The question here is which of 11 crystals of four elements has an electronic permittivity of 2.764, within 0.200. The electronic permittivity is calculated for one candidate at a time with PBEsol in Quantum ESPRESSO 7.5. As a starting point, the workflow draws on earlier calculations of the minimum direct gap, listed here for every candidate.

```
candidate  structure  minimum direct gap (eV)
GaInB2N4         I-4                    2.872
BaSrTi2O6       P4mm                    2.249
SiGe4SnN8        R3m                    1.923
CsKSnF6         P3m1                    5.484
Ba2ZnMoO6      Fm-3m                    2.381
BeCdSeS         Pmm2                    1.476
Al2GaB3N6       P31m                    3.965
CsHfTlF6        P3m1                    5.944
Ba2ZrTiO6      Fm-3m                    2.375
Ba2ZrHfO6      Fm-3m                    3.372
BaTiB2O6         R-3                    2.615
```

Since, among crystals of four elements, the electronic permittivity has mostly been lower where the minimum direct gap is larger, the workflow takes this into account when choosing the next candidate.

For GaInB2N4, the first crystal calculated, the electronic permittivity is 6.228.

With the last result too high, CsHfTlF6 is chosen next for its larger minimum direct gap of 5.944 eV. Its calculation gives 2.634.

The result matches the target of 2.764 within the tolerance, so the search stops with this crystal.